Finding a crystal with a set effective hole mass among crystals of 5 elements

My aim is a crystal among 11 crystals of 5 elements with an effective hole mass of 0.588 mₑ, give or take 0.050 mₑ. I run r2SCAN calculations in VASP 6.6.1 for one candidate after another. Here are the known values of the band gap for the candidates, taken from earlier calculations.

| candidate | structure | band gap (eV) |
|---|---|---|
| AlGa2InSbAs3 | Cm | 0.40 |
| AlGaInSbAs2 | Pm | 0.32 |
| AlGaInAsP2 | Cm | 1.42 |
| AlGaIn2S5O | Cm | 1.04 |
| Mg3ZnSi2Ge2N8 | P1 | 3.69 |
| Al2InB3SbAs5 | Cm | 0.56 |
| Al8Ga2Sb5AsP4 | C2 | 1.09 |
| Cd2Bi2S4IBr | Cm | 2.10 |
| Zn3Cd8HgSe10S2 | P1 | 1.09 |
| Ca2AgAu3Si2S8 | P2 | 1.34 |
| Zn2Cu4SiGeS8 | C2 | 1.26 |

For crystals of 5 elements, the effective hole mass is mostly larger where the band gap is larger, according to earlier results. This guided my choice.

First I calculated Cd2Bi2S4IBr, and the effective hole mass is 1.380 mₑ. The value is above the target. I therefore chose AlGa2InSbAs3, with its smaller band gap of 0.40 eV, and got 0.109 mₑ. A straight line through the last two results puts the target at a band gap of about 1.04 eV. Of the remaining candidates, AlGaIn2S5O comes nearest (1.04 eV), and it gives 1.217 mₑ. From a linear estimate over the last two runs, the band gap should be about 0.68 eV. The closest remaining candidate is Al2InB3SbAs5 at 0.56 eV, which gives 0.202 mₑ. None of my four runs produced the crystal I was after. The results and the search rule place its band gap between 0.56 eV and 1.04 eV, and no untried candidate on my list has a value there. The closest was Al2InB3SbAs5, with 0.202 mₑ.